Pressure needed for a chosen lattice parameter c in ZrTiPb2O6 (P4/mmm)

At which pressure does the lattice parameter c of ZrTiPb2O6 (P4/mmm) reach 7.9937 Å, within 0.0030 Å? Calculations with PET-OMAD-S in UPET 0.3.1 are used to find out. Runs can be done only at 0, 1.5, 3 and 4.5 GPa, and at no other settings.

The first run, at 0 GPa, gives 8.0169 Å. 1.5 GPa comes next, because the value is too high and pressure usually shortens the lattice parameters. This run gives 7.9933 Å.

This is close enough to 7.9937 Å, and the search ends. An interpolation between the runs puts the exact value of 7.9937 Å at about 1.47 GPa.